# Finding the strain along [001] under uniaxial stress that gives LaAlO3 (I4/mcm) a target minimum direct gap

Using PBE in VASP 6.6.1, the strain along [001] under uniaxial stress was adjusted from run to run to bring the minimum direct gap of LaAlO3 (I4/mcm) to 3.44 eV, within 0.02 eV. The available settings are limited to 0, +1, +2 and +3 %.

The first run, at 0 %, gives 3.68 eV.
The first run used a setting at one end of the available range, and its value was too high. Only settings on one side therefore remain, and the next is +2 %, which gives 3.49 eV.
The last step went in the right direction but not far enough, so the next run is at +3 %, further on. It gives 3.40 eV.
Between the neighbouring settings +2 % and +3 % the result passes through 3.44 eV, but no available setting lands within the tolerance. The best is +3 %, which gave 3.40 eV. By linear interpolation the target would be reached at about +2.6 %.